## A target density among crystals of space group R-3m

Among 9 crystals of space group R-3m, we look for one with a density of 9.981 g/cm³, to within 0.300 g/cm³. Candidates are calculated one after another with PBEsol in VASP.

Known in advance for every candidate: the mean atomic mass.

```
candidate  mean atomic mass (u)
Na3Li2F5                     18
Rb3Lu2P3                     87
Li4AsF                       20
Bi                          209
EuCd                        132
SrAs2C                       62
MgGeO2                       32
NiCu2Pt                      95
InCu                         89
```

For crystals of space group R-3m, earlier results indicate that the density is mostly higher where the mean atomic mass is higher. The choice of candidates follows this trend. For SrAs2C, the first candidate, the calculated density is 3.130 g/cm³. Too low. Next is a crystal with a higher mean atomic mass, namely Bi (209 u), which gives 10.082 g/cm³. This crystal meets the target 9.981 g/cm³ within the tolerance, so it is the one sought. The search ends after two runs.